At which biaxial strain in the (110) plane does the in-plane stress of Ba2SrCaTi4O12 (I4/mmm) reach -5.23 GPa, within 0.50 GPa? Calculations with rigid-ion Morse in LAMMPS answer this. Runs are possible only at -2, -1, +1 and +2 %.

The first run, at -1 %, gives -2.39 GPa.

The current value is too high. The next setting follows from physics, because more stretching needs more tensile stress. We choose -2 %. It yields -4.99 GPa.

This is within the tolerance of the target, -5.23 GPa. The search ends here, after two runs.